The target is a mean nearest-neighbour distance of 2.304 Å for Zn3SeS2 (P3m1), with a tolerance of 0.001 Å. The setting varied is the biaxial strain in the (0001) plane. Each run uses LDA in GPAW. Runs were possible only at the settings -1.5, 0, +1.5 and +3 %.

The starting point is +3 %. It gives 2.323 Å.

The result so far is too high. It is known that stretching a crystal usually moves its atoms apart. The next run therefore uses +1.5 %. It gives 2.314 Å.

The last two runs suggest, on a straight line, a setting of about -0.2 %. The closest available choice is 0 %, which gives 2.304 Å.

The result falls within the tolerance. In total, the search took three runs.